### Selecting from crystals that contain bismuth by density of states near the Fermi level

With rSCAN in GPAW 26.7.0, the density of states near the Fermi level of 8 crystals that contain bismuth is calculated in turn to find one within 0.02 states/eV per atom of 0.52 states/eV per atom. Relaxation of the structures was done separately, with r2SCAN.

Each candidate comes with a known mean atomic mass, listed below.

\begin{tabular}{lrr}
\hline
candidate & structure & mean atomic mass (u) \\
\hline
SrBi2Se6 & P-31m & 108.8 \\
CuBi & rock salt & 136.3 \\
AlGa3Bi3As & Pmm2 & 117.3 \\
AlGa3Bi3P & Pmm2 & 111.8 \\
Si3Bi & Im-3m & 73.3 \\
LuBi & rock salt & 192.0 \\
In5Ni2Ag2Bi & P3m1 & 111.6 \\
Zn2BiBr & R-3m & 104.9 \\
\hline
\end{tabular}

For crystals that contain bismuth, earlier results link a higher mean atomic mass to lower values of density of states near the Fermi level in most cases, which guides the choice of candidate. The first candidate is AlGa3Bi3P, with a density of states near the Fermi level of 0.04 states/eV per atom. That is too low, so a crystal with a lower mean atomic mass comes next: Si3Bi, with 73.3 u. It gives 0.53 states/eV per atom. Si3Bi meets the target with 0.53 states/eV per atom, after two runs.